### Finding a crystal with a given effective electron mass among crystals that contain scandium

There are 14 crystals that contain scandium to choose from. The aim is an effective electron mass of 0.24 mₑ, within 0.03 mₑ. Candidates are calculated one after the other with r2SCAN in the unnamed plane-wave code.

We begin with known results. Earlier calculations provide the band gap of each candidate, as listed below.

```
candidate     structure  band gap (eV)
YScAlN3              Cc          2.624
ScCuSe2           I-42d          1.259
ScInO3               Cm          3.066
Sc4AlN5          I4/mmm          0.435
ScAlN2           P4/mmm          1.130
Y2Sc2InN5          C2/m          1.154
Li2ScInO4         I-4m2          3.658
Sc4Ga3InN8         P2/m          1.215
ScInS2         P6_3/mmc          0.672
LaSc2S4Cl        P4/mmm          0.985
Sc4Ga2Ge3O15         Cc          4.361
LaLuSc2O6         I-42m          3.928
YSc2In3N6          I4mm          0.999
ScTaO4           Pmn2_1          4.652
```

Among crystals that contain scandium, a larger band gap mostly goes with a larger effective electron mass. We use this to guide the search.

The first candidate is Li2ScInO4. Its effective electron mass comes out as 0.43 mₑ. The value is too high. A smaller band gap is called for, so YScAlN3 comes next (2.624 eV). The result is 0.83 mₑ. The result for YScAlN3 moved away from the target, against the rule of thumb. The band gap is not all that counts. The search continues. We are above the target and move to a smaller band gap: Sc4AlN5, at 0.435 eV, yields 0.25 mₑ. With this result the target is met. The search ends here.